### Pressure required for a given density in Mn2FeSnC (P4/mmm)

Calculations with SevenNet-0 in SevenNet 0.13.0 locate the pressure that brings the density of Mn2FeSnC (P4/mmm) to 8.337 g/cm³, within 0.020 g/cm³. Values exist only at 0, 2, 4 and 8 GPa, with no intermediate settings.

The search starts at 0 GPa, with 8.265 g/cm³. The result is too low, and because pressure raises the density, the correction points toward 2 GPa. The run there gives 8.349 g/cm³. This is within the tolerance of the target, and the search ends.